Goal: a longitudinal speed of sound of 6.079 km/s, within 0.100 km/s, among 11 crystals of space group R3m that contain carbon. One candidate per run, calculated with PBEsol in the unnamed code. The following volumes per atom come from earlier calculations on the candidates.

```json
[
  {"candidate": "WSiC2", "volume per atom (Å³)": 11.5},
  {"candidate": "ZrTiVC2", "volume per atom (Å³)": 12.2},
  {"candidate": "HfAlCN", "volume per atom (Å³)": 10.6},
  {"candidate": "ZrAlCN", "volume per atom (Å³)": 10.8},
  {"candidate": "NbSiC2", "volume per atom (Å³)": 12.1},
  {"candidate": "HfNbC", "volume per atom (Å³)": 14.8},
  {"candidate": "Ta2AlC", "volume per atom (Å³)": 14.1},
  {"candidate": "Ta2GaC", "volume per atom (Å³)": 14.0},
  {"candidate": "NbVPC", "volume per atom (Å³)": 12.3},
  {"candidate": "TiAlCN", "volume per atom (Å³)": 9.3},
  {"candidate": "TaVC2", "volume per atom (Å³)": 12.4}
]
```

In earlier results on crystals of space group R3m that contain carbon, volumes per atom and longitudinal speeds of sound mostly move in opposite directions, a larger volume per atom going with a lower longitudinal speed of sound. The search relies on this.

ZrAlCN comes first and gives 8.083 km/s.

This is too high, so the next candidate has a larger volume per atom: TaVC2, with 12.4 Å³. It gives 6.083 km/s.

This is the crystal being looked for. The search ends after two runs.